We search 11 crystals with the half-Heusler structure for a band gap of 0.517 eV, with a tolerance of 0.050 eV, calculating one candidate at a time with LDA in FLEUR. The geometries come from an earlier relaxation with r2SCAN.

We already know the mean atomic mass of all the candidates. The values are listed below.

| candidate | mean atomic mass (u) |
|---|---|
| AlCuRu | 63.9 |
| LiZnP | 34.4 |
| InAuPd | 139.4 |
| LiMgAs | 35.4 |
| InCuGe | 83.7 |
| BaSrSn | 114.6 |
| MgZnSi | 39.3 |
| LiZnAs | 49.1 |
| InAuGe | 128.1 |
| YNiSb | 89.8 |
| VCoSi | 46.0 |

For crystals with the half-Heusler structure, previous calculations suggest that as the mean atomic mass rises, the band gap tends to fall. We choose the next candidate on that basis. For AlCuRu, the first candidate, the calculated band gap is 0.000 eV. The result is below the target, so we move to a crystal with a lower mean atomic mass. We choose LiZnP (34.4 u), which gives 1.174 eV. A linear estimate from the last two results suggests a mean atomic mass of about 50.9 u. Among those left, LiZnAs is nearest, with 49.1 u. Its result is 0.490 eV. This crystal meets the requirement, so no further candidates need to be checked.